We search 10 crystals that contain aluminium for an effective hole mass of 2.801 mₑ, within 0.030 mₑ, with one LDA calculation in CP2K per candidate.

The minimum direct gap of each candidate, known from earlier calculations, is listed below.

<table>
<tr><th>candidate</th><th>structure</th><th>minimum direct gap (eV)</th></tr>
<tr><td>AlGaSbAs</td><td>P3m1</td><td>0.3</td></tr>
<tr><td>AlSbO3</td><td>P4mm</td><td>1.8</td></tr>
<tr><td>Al4AsP3</td><td>P3m1</td><td>2.0</td></tr>
<tr><td>YAlN2</td><td>P-6m2</td><td>0.6</td></tr>
<tr><td>Al8Se7S</td><td>P3m1</td><td>2.0</td></tr>
<tr><td>YAlBN3</td><td>P3m1</td><td>2.3</td></tr>
<tr><td>ScAl3N4</td><td>Cm</td><td>4.0</td></tr>
<tr><td>Al2GaSb2P</td><td>Cm</td><td>0.9</td></tr>
<tr><td>MgAlGa3CdS8</td><td>R3m</td><td>1.5</td></tr>
<tr><td>ScAlN2</td><td>P-6m2</td><td>2.0</td></tr>
</table>

Since earlier results for crystals that contain aluminium show that a larger minimum direct gap mostly goes with a larger effective hole mass, the choice follows this trend.

The search begins with AlSbO3, with an effective hole mass of 0.395 mₑ.

Being too low, the result calls for a larger minimum direct gap. ScAl3N4, with 4.0 eV, gives 2.807 mₑ.

This result is within tolerance of the target, so this is the crystal sought.